Calculations with RPBE in VASP, one candidate at a time, look for a density of states near the Fermi level of 0.225 states/eV per atom within 0.030 states/eV per atom among 13 crystals that contain tungsten. Prior structure relaxation: PBE. Mean atomic mass, already known, for each candidate:

| candidate | structure | mean atomic mass (u) |
|---|---|---|
| TaW | Cmmm | 182 |
| Ru2W | cubic Laves | 129 |
| Co6WMo | P4/mmm | 79 |
| TaNbWC3 | Imm2 | 82 |
| TiWN2 | P-3m1 | 65 |
| VW2Si6 | Fmmm | 65 |
| NbW2 | Cmmm | 154 |
| WMoN | P2/m | 98 |
| WMoN2 | P3m1 | 77 |
| Hf3Ga2W3 | R32 | 153 |
| ZrWS2 | Pmm2 | 85 |
| HfW3C4 | P-43m | 97 |
| CrWB8 | C2/m | 32 |

Previous results for crystals that contain tungsten mostly pair a higher mean atomic mass with a higher density of states near the Fermi level, and candidates are chosen accordingly.

Co6WMo first. Its density of states near the Fermi level comes out as 0.660 states/eV per atom. Above the target, so a lower mean atomic mass is tried next. CrWB8, at 32 u, gives 0.115 states/eV per atom. Since the result falls short, the next pick has a higher mean atomic mass: TiWN2 at 65 u, yielding 0.224 states/eV per atom. This crystal is the one looked for, and the search ends here.